**Selection by minimum direct gap among crystals of space group R3**

Target: a minimum direct gap of 4.9 eV within 0.1 eV, among 9 crystals of space group R3. Each candidate is calculated in turn with r2SCAN0 in VASP. All calculations use structures relaxed earlier with PBEsol.

Each candidate's mean atomic mass is known beforehand and listed below.

| candidate | mean atomic mass (u) |
|---|---|
| AlFe2BiO6 | 44 |
| LiTa2AgO6 | 57 |
| LaAlFe2O6 | 37 |
| ScAlFe2O6 | 28 |
| TiZn2SnO6 | 39 |
| Sc2AlGaO6 | 28 |
| AlGaIn2O6 | 42 |
| Mg2HfSnO6 | 44 |
| Mg2SiSnO6 | 29 |

For crystals of space group R3, earlier results link a higher mean atomic mass mostly to a smaller minimum direct gap. The search uses this to choose candidates.

The first candidate is LiTa2AgO6, with a minimum direct gap of 4.7 eV.

Too low, hence a lower mean atomic mass. AlFe2BiO6, at 44 u, gives 3.9 eV.

The result for AlFe2BiO6 goes the wrong way, showing that mean atomic mass is not all that counts. The search continues. Since the value is too low, the search moves to a lower mean atomic mass: LaAlFe2O6 (37 u), giving 4.9 eV.

After three runs, LaAlFe2O6 meets the target with 4.9 eV.